The thickness of a film with (110) faces that gives AlN (zinc blende) a chosen electron affinity

Task: find the thickness of a film with (110) faces at which the electron affinity of AlN (zinc blende) reaches 3.11 eV, within 0.03 eV. Calculations with PBEsol in VASP answer this. Runs are possible only at 4.6, 9.3, 13.9 and 18.6 Å.

A first calculation at 4.6 Å returns 3.61 eV. Already at an end of the range, the first run gave a value that is too high. That leaves settings on one side only. Next is 9.3 Å, which gives 3.11 eV. That is within the tolerance of the target, so the search ends.